The aim was to identify, among 14 crystals that contain antimony, a crystal whose effective electron mass equals 0.24 mₑ to within 0.05 mₑ. Calculations at the PBEsol level were run with GPAW for one candidate at a time.

For each candidate, the band gap was determined in earlier calculations. These values are listed in the following table.

```
candidate,band gap (eV)
K2BiSbF12 (Cmmm),3.3
Li6SbAs (Amm2),0.5
Al2Ga2SbAs3 (Pmm2),0.4
Al5Sb2As3 (Imm2),0.7
Al4SbP3 (P-43m),0.5
AlCdSbS4 (I-4),0.8
MgPbSb4O12 (P-31m),2.3
Li3SbSe3 (R-3),1.6
Al2GaSb2P (Imm2),0.5
MgSiSb2 (Pna2_1),0.7
K2Be2SbAs (P-6m2),0.5
Sn2Sb2O7 (P2_1/c),1.5
MgTiSb2S6 (R3),0.7
ZnPbSb4O12 (P-31m),1.8
```

For crystals that contain antimony, it was found earlier that the effective electron mass is mostly larger where the band gap is larger. This trend is used in selecting candidates. MgPbSb4O12 was calculated first, yielding an effective electron mass of 0.36 mₑ. Since the last result was too high, a candidate with a smaller band gap was taken. For ZnPbSb4O12 (1.8 eV), 0.32 mₑ was obtained. A linear estimate from the last two results placed the target at a band gap of about 0.8 eV. The nearest candidate left was AlCdSbS4 (0.8 eV), which gave 0.48 mₑ. The result for AlCdSbS4 moved away from the target, contrary to the rule of thumb. The band gap is therefore not the only factor, and the search was continued. A result above the target was obtained, so Al2Ga2SbAs3 was selected, having a smaller band gap of 0.4 eV. The calculation gave 0.13 mₑ. A result below the target was obtained, so Li6SbAs was selected, having a larger band gap of 0.5 eV. The calculation gave 0.28 mₑ. This crystal is therefore the one that was sought, and the search is ended.